Which of 13 crystals that contain tellurium has a density of 5.65 g/cm³, within 0.20 g/cm³? Candidates are calculated one at a time with PBEsol in VASP 6.6.1.

Below, each candidate is listed with its known mean atomic mass.

| candidate | structure | mean atomic mass (u) |
|---|---|---|
| MnPdTe2 | P-3m1 | 104.14 |
| Cu8Te3SeS4 | Cmm2 | 68.65 |
| Pd2PtSnTe4 | P-1 | 129.63 |
| In4TeS3 | Pm | 85.38 |
| Pb4Te3Se | Pm-3m | 161.32 |
| Au4TeSe5 | I4/m | 131.03 |
| SnTeSe | Cm | 108.43 |
| MgZn2Te3 | P-4m2 | 89.64 |
| SnPb3Te4 | P4/mmm | 156.34 |
| MgGeTe3 | Pm | 95.95 |
| Zn4Be2TeSe3S2 | Cm | 59.01 |
| KLiCu2Te2 | P-3m1 | 71.39 |
| Li2HgSiTe3S | Cm | 82.18 |

Earlier results are available for crystals that contain tellurium. They show that the density mostly rises with the mean atomic mass, so a higher mean atomic mass points to a higher density. This guides the selection. For Zn4Be2TeSe3S2, the first candidate, the density is 4.83 g/cm³. This result is too low, so the next candidate should have a higher mean atomic mass. It is KLiCu2Te2, with a mean atomic mass of 71.39 u, and gives 5.27 g/cm³. From a straight line through the last two results, the target lies at a mean atomic mass of about 82.08 u. The next candidate is Li2HgSiTe3S, with 82.18 u. Its result is 5.05 g/cm³. Against expectation, the result for Li2HgSiTe3S is further from the target. The mean atomic mass gives only a rough guide. Since the value is too low, MgGeTe3 is taken next for its higher mean atomic mass of 95.95 u. The result is 5.53 g/cm³. The result agrees with the target of 5.65 g/cm³ within the tolerance. This crystal is the one looked for.